The share of Mn replaced by Fe needed for a set density of states near the Fermi level of Mn3Co2Ni7 (P2/m)

Which share of Mn replaced by Fe brings the density of states near the Fermi level of Mn3Co2Ni7 (P2/m) to 0.538 states/eV per atom within 0.004 states/eV per atom? r2SCAN runs in the unnamed code decide it. Settings other than 0, 33.3, 66.7 and 100 % cannot be run.

First run at 0 %: 0.621 states/eV per atom. With the first run at an end of the range and its value too high, only one direction is left. Running 33.3 % gives 0.590 states/eV per atom. By a linear estimate the target lies at about 89 %. Next run at 100 %, the nearest setting: 0.538 states/eV per atom. The target of 0.538 states/eV per atom is met within tolerance, so the search stops here.